The question here is at which pressure the volume per atom of Ta3W2C5 (R-3m) reaches 10.72 Å³, within 0.01 Å³. We answer it with MACE-MPA-0 calculations in MACE. The calculations are restricted to the following settings: 0, 2, 4 and 6 GPa.

We begin at 0 GPa, which yields 10.89 Å³. Because pressure lowers the volume per atom, a result that is too high tells us which side of the range to try next. We therefore choose 2 GPa and obtain 10.83 Å³. Drawing a straight line through the two most recent points gives roughly 5.7 GPa for the target. The closest setting we can use is 6 GPa, and it yields 10.72 Å³. The search is therefore complete after three runs.